# Searching crystals that contain zinc for a chosen band gap

In this example, the question is which of 16 crystals that contain zinc has a band gap of 0.837 eV, within 0.100 eV. We calculate the band gap for one candidate at a time, using PBEsol in SIESTA 5.4.2. One detail to keep in mind is that the crystal structures were relaxed with r2SCAN before these calculations were made. Before starting, here is the mean atomic mass of each candidate, which is already known.

| candidate | structure | mean atomic mass (u) |
|---|---|---|
| ZnGa2In2CdO8 | Pm | 48 |
| Zn5TeSeS3 | Imm2 | 63 |
| ScZnGaO4 | R3m | 35 |
| Zn4CdO5 | I-4m2 | 45 |
| Zn3Cd3Te4Se2 | Pm | 100 |
| LaZnAuSb2 | P3m1 | 129 |
| ScZn2Ge2 | I4/mmm | 64 |
| Zn3TlAs2P | P-6m2 | 83 |
| Ba2ZnWO6 | Fm-3m | 62 |
| Zn2CdSe3 | P6_3mc | 80 |
| Y4MgZnS8 | F-43m | 50 |
| V3Zn | Cu3Au type | 55 |
| Zn3PbSe4 | Pm-3m | 90 |
| ZnGaAu | P-62m | 111 |
| Sr2ZnWO6 | Fm-3m | 52 |
| BaZn | CsCl type | 101 |

Since earlier results for crystals that contain zinc show that a higher mean atomic mass mostly comes with a smaller band gap, the mean atomic mass gives us a hint about where to look.

As a first try, V3Zn gives 0.000 eV.

This is too low, so a crystal with a lower mean atomic mass is taken next: ScZnGaO4, with 35 u. It gives 2.457 eV.

Using a straight line through the two latest results, the estimate is a mean atomic mass of about 48 u. Of the candidates left, ZnGa2In2CdO8 (48 u) is closest, and its result is 0.896 eV.

This is the crystal we were looking for, so the search is finished.